Among 14 crystals of space group Cmmm that contain oxygen, we look for a band gap of 1.5 eV, to within 0.1 eV, running PBE in Quantum ESPRESSO for one candidate after another.

Earlier calculations give the mean nearest-neighbour distance of each candidate:

| candidate | mean nearest-neighbour distance (Å) |
|---|---|
| TaNb2VO8 | 2.004 |
| TaAsO4 | 2.020 |
| La2ScAl3O9 | 2.013 |
| Cr2MoO9 | 1.819 |
| Mg3ZnO4 | 2.124 |
| VGaO4 | 1.893 |
| YNbO4 | 2.033 |
| IrRuO4 | 1.968 |
| Hf3O8 | 2.065 |
| Sr2Cl2O | 2.720 |
| MnWO4 | 1.961 |
| TaInO4 | 2.021 |
| MnCrO4 | 1.895 |
| MnMoO4 | 1.959 |

For crystals of space group Cmmm that contain oxygen, a larger mean nearest-neighbour distance has mostly gone with a larger band gap in earlier results. The choice is guided by that.

First up: IrRuO4, with a band gap of 0.0 eV. That is too low, so a crystal with a larger mean nearest-neighbour distance is next: Mg3ZnO4, whose mean nearest-neighbour distance is 2.124 Å. It gives 3.2 eV. Linear estimate: a mean nearest-neighbour distance near 2.041 Å. The closest remaining candidate is YNbO4 at 2.033 Å, which yields 2.3 eV. With the value too high, La2ScAl3O9 is tried next for its smaller mean nearest-neighbour distance of 2.013 Å. Result: 2.2 eV. Too high. Turning to a smaller mean nearest-neighbour distance, the next candidate is TaNb2VO8 (2.004 Å), which gives 0.0 eV. Between 2.004 Å and 2.013 Å is where the mean nearest-neighbour distance of the wanted crystal should lie, judging by the results so far and the rule used for the search. No untried candidate lies in that range, so the search ends without a result. The closest value, 2.2 eV, belongs to La2ScAl3O9.